**Pressure required for a target lattice parameter a of TiSiO4 (R-3m)**

At which pressure does the lattice parameter a of TiSiO4 (R-3m) reach 5.31 Å, within 0.01 Å? Calculations with SevenNet-l3i5 in SevenNet 0.13.0 answer this. The accessible settings are limited to 0, 2, 4 and 8 GPa.

At 0 GPa, the first result is 5.47 Å. The current value is too high. It is known that pressure usually shortens the lattice parameters, so the search moves to 4 GPa and obtains 5.39 Å. A straight line through the last two runs reaches the target at about 8.0 GPa. The nearest available setting, 8 GPa, gives 5.31 Å. The result is within the tolerance, so the search stops here, after three runs.